For Cu (fcc), the lattice parameter a depends on the pressure. The search seeks a lattice parameter a of 3.5912 Å, within 0.0020 Å. The calculations use LAMMPS with ADP. The possible settings are 0, 1.5, 3 and 6 GPa. Values between them were not calculated.

The search starts at 0 GPa. This gives 3.6150 Å. The result so far was too high. Since pressure usually shortens the lattice parameters, the next run used 1.5 GPa. It gave 3.6022 Å.

A linear estimate from the last two runs puts the target near 2.8 GPa. The closest setting is 3 GPa, which gives 3.5899 Å. The result lies within the tolerance. No further runs were needed.